# Searching over pressure for a target volume per atom in Ga6AgIr (P-6m2)

The aim here is to find the pressure that gives Ga6AgIr (P-6m2) a volume per atom of 16.331 Å³, within 0.050 Å³. I ran the calculations with PET-OMAD-S in UPET 0.3.1. The available settings are 0, 2, 4 and 6 GPa. No runs are possible between or beyond these values.

I started at 2 GPa, which gave 16.662 Å³. The value so far is too high. Since pressure lowers the volume per atom, I moved to 4 GPa, which gave 16.348 Å³. Since this lies within the tolerance, no further runs were needed. The search took two runs in total.